The study seeks the share of Mo replaced by Ta at which Mo (bcc) has a lattice parameter a of 3.1692 Å, within 0.0009 Å. We run PET-OMat-S in UPET to find it. Runs are available at 0, 3.12, 6.25 and 12.5 % and at no other setting.

At 3.12 %, the first calculation yields 3.1653 Å.

This is too low, and one run does not show which way to go, so we try 6.25 % next. It gives 3.1697 Å.

The value is close enough to the target, so the search concludes after two runs.